**Matching a target minimum optical phonon frequency within crystals with the half-Heusler structure**

The question here is which of 11 crystals with the half-Heusler structure has a minimum optical phonon frequency of 170 cm⁻¹, within 6 cm⁻¹. We calculate the minimum optical phonon frequency for one candidate at a time with r2SCAN in VASP. Earlier calculations give the bulk modulus for each candidate:

| candidate | bulk modulus (GPa) |
|---|---|
| PtRhSi | 233 |
| YPdBi | 86 |
| InNiBi | 82 |
| YPdGe | 96 |
| HfPtSi | 177 |
| MnPtSb | 119 |
| HfPtGe | 167 |
| NbCoSi | 207 |
| KNaSe | 21 |
| VNiSi | 191 |
| CoPtSi | 221 |

In earlier results for crystals with the half-Heusler structure, the crystals with a higher minimum optical phonon frequency were mostly the ones with a higher bulk modulus, so we use the bulk modulus to guide the search. First up is HfPtSi, with a minimum optical phonon frequency of 183 cm⁻¹. The result is above the target, so we move to a lower bulk modulus and try MnPtSb, at 119 GPa. It gives 162 cm⁻¹. To bring the value up, we choose a crystal with a higher bulk modulus, namely HfPtGe (167 GPa). The result is 172 cm⁻¹. The result falls inside the tolerance, so this crystal is the one we were after.